**Screening crystals that contain aluminium by effective hole mass**

In this exercise, the effective hole mass of 10 crystals that contain aluminium is calculated one candidate at a time, using rSCAN in VASP, until one comes within 0.040 mₑ of 0.201 mₑ. The crystal structures had been relaxed with PBEsol before these calculations were carried out.

The table below lists the band gap of every candidate, taken from earlier calculations.

| candidate | band gap (eV) |
|---|---|
| Al2BAsP2 (P3m1) | 1.31 |
| Al3Ga4Sb7 (R3m) | 0.74 |
| Cr2AlSbSe6 (R3) | 0.78 |
| Al8Sb4As3P (R3m) | 0.83 |
| AlGaIn2O6 (P-6m2) | 2.45 |
| AlIn2Sb2P (I-4m2) | 0.63 |
| YScAl2O6 (Fm-3m) | 2.12 |
| LuScAl2O6 (P-3m1) | 4.78 |
| AlGa2Sb2P (I-4m2) | 0.74 |
| AlB3As4 (P-43m) | 1.04 |

Earlier results for crystals that contain aluminium show that those with a larger band gap mostly have a larger effective hole mass, and we use this to guide the choice. The first candidate is Al3Ga4Sb7, whose effective hole mass comes out at 0.110 mₑ. Since the value is too low, we try AlB3As4, whose band gap is larger at 1.04 eV. The result is 0.218 mₑ. That matches the target of 0.201 mₑ within the tolerance, and the search is complete after two runs.